### How a crystal with a target effective electron mass is picked out from crystals of space group Cm that contain oxygen

The task is to find which of 9 crystals of space group Cm that contain oxygen has an effective electron mass of 2.16 mₑ, within 0.05 mₑ. For this, the effective electron mass of one candidate after another is calculated with LDA, using CP2K 2026.2. For the relaxation of the crystal structures, which was done before these calculations, PBEsol had been used.

The band gap of each candidate is known from earlier calculations and is listed in the following table.

```
candidate     band gap (eV)
Sc2SiGeO7             4.363
LaP3O8                4.311
Mg2GeS2O2             0.855
Mg3In2GeO8            1.708
MgZn6CdO8             0.711
Sc2Zn2GaInO8          1.709
AlGaO3                3.092
Mg3CdO4               1.219
LaY3O6                3.939
```

For crystals of space group Cm that contain oxygen, the band gap and the effective electron mass have mostly risen together in earlier results: a larger band gap went with a larger effective electron mass. The next candidate is chosen on this basis. A value of 0.26 mₑ is obtained for Sc2Zn2GaInO8, the first candidate. A larger band gap should bring the value up, so Sc2SiGeO7 is chosen, with 4.363 eV. Its result is 2.19 mₑ. The crystal that was sought has thus been found.